## Density of W2SeS3 (P3m1) as a function of biaxial strain in the (0001) plane

The workflow varies the biaxial strain in the (0001) plane for W2SeS3 (P3m1). It stops when the calculated density is within 0.01 g/cm³ of 8.88 g/cm³. All runs use PET-OMAD-S+D3(BJ) in UPET. Runs are possible only at the following settings: -1, -0.5, 0, +0.5 and +1 %.

At 0 %, the first run gives 8.80 g/cm³. The value so far is too low. Since stretching a crystal usually lowers its density, the next setting is taken from the side this points to. That setting is -1 %. It gives 8.94 g/cm³.

The linear estimate through the two latest points is -0.57 %. Rounded to an available setting, this is -0.5 %. The calculation there gives 8.87 g/cm³. The run at -0.5 % gives 8.87 g/cm³. This meets the target of 8.88 g/cm³. The search took three runs.